The question addressed here is at which biaxial strain in the (0001) plane the mean nearest-neighbour distance of ScAlN2 (R-3m) comes to 2.1293 Å within 0.0020 Å. Calculations with PBE in SIESTA provide the answer. Calculations are available only at the settings -1, 0, +1 and +2 %.

The first run, at 0 %, gives 2.1425 Å.

Physical reasoning fixes the next step. The present value is too high, and stretching a crystal usually moves its atoms apart, so the search continues with -1 %, giving 2.1298 Å. This satisfies the tolerance, which concludes the search.